The aim is to find a crystal among 12 crystals of space group P4/nmm whose elastic constant C44 is 42 GPa, accurate to 2 GPa. Candidates are run one at a time with PET-OMat-S in UPET.

We already have the mean nearest-neighbour distances of all the candidates from earlier work:

```
candidate   mean nearest-neighbour distance (Å)
NaAuSe                                    2.915
YMnC                                      2.257
SrAg2As2                                  2.792
TaSN                                      2.290
KMgSb                                     3.180
LiScC2                                    1.766
BaClF                                     2.877
NaMgSb                                    3.008
NiPd2IrGe2                                2.441
LiMgSb                                    2.829
NiIrAs                                    2.387
ThAs2                                     2.954
```

Earlier results for crystals of space group P4/nmm show that those with a larger mean nearest-neighbour distance mostly have a lower elastic constant C44, which guides the choice.

The first candidate is NiPd2IrGe2, and its elastic constant C44 comes out as 18 GPa. Too low, then, so we look for a smaller mean nearest-neighbour distance and pick LiScC2 (1.766 Å). The result is 67 GPa. The linear estimate from the last two results is a mean nearest-neighbour distance of about 2.110 Å. The closest remaining candidate is YMnC, at 2.257 Å, which gives 43 GPa. This crystal is the one sought, which ends the search after three runs.